The band gap of crystals of space group I-4 and the search for a target value

The task was to find which of 10 crystals of space group I-4 had a band gap of 2.290 eV, within 0.100 eV. The band gap was calculated with r2SCAN in VASP 6.6.1 for one candidate at a time. All crystals had first been relaxed with PBEsol, and these structures were then used for the calculations. The known mean atomic mass of the candidates is listed in the next table.

| candidate | mean atomic mass (u) |
|---|---|
| AlInCu2Te4 | 97.41 |
| AlInCu2S4 | 49.64 |
| ZrHfTiGeO8 | 43.18 |
| AlInCu2Se4 | 73.10 |
| BaSrWMoO8 | 52.73 |
| Na2SbPN4 | 31.84 |
| AlAsO4 | 27.65 |
| Cu2HgSnTe4 | 119.60 |
| Al4SbAsP2 | 45.82 |
| LiFePO4 | 22.54 |

Earlier results showed a trend for crystals of space group I-4: those with a higher mean atomic mass mostly had a smaller band gap. This guided which candidate was tried.

For the first candidate, AlInCu2S4, the band gap was 1.216 eV. Because the result was too low, the search turned to a lower mean atomic mass. AlAsO4, with a mean atomic mass of 27.65 u, gave 5.093 eV. A linear estimate based on the last two results gave a mean atomic mass of about 43.55 u. The closest remaining candidate, ZrHfTiGeO8 at 43.18 u, gave 3.624 eV. The value was too high. The next candidate therefore had a higher mean atomic mass: Al4SbAsP2, with 45.82 u, which gave 1.509 eV. In total, four runs were made. Judging from the results and the rule used for the search, the mean atomic mass of the wanted crystal was expected to lie between 43.18 u and 45.82 u. None of the remaining candidates had a mean atomic mass in this range, so the search ended there. The closest value had been 1.509 eV, obtained for Al4SbAsP2.